### Finding the biaxial strain in the (001) plane at which SiGeN2O (P2_1) has the minimum direct gap we want

The goal is a minimum direct gap of 4.092 eV for SiGeN2O (P2_1), within 0.030 eV. We look for the biaxial strain in the (001) plane that gives it. The runs use LDA in VASP. The catch is that runs exist for -2.4, -1.2, 0, +1.2 and +2.4 % and for nothing in between.

We start at 0 %. The result is 3.940 eV. That is too low. One run does not tell us which way to go, so we try +2.4 %. It gives 3.576 eV. Draw a straight line through the last two runs. It hits the target at about -1.0 %. The nearest setting we can use is -1.2 %, and it gives 4.081 eV. This meets the target 4.092 eV within the tolerance. No more runs are needed.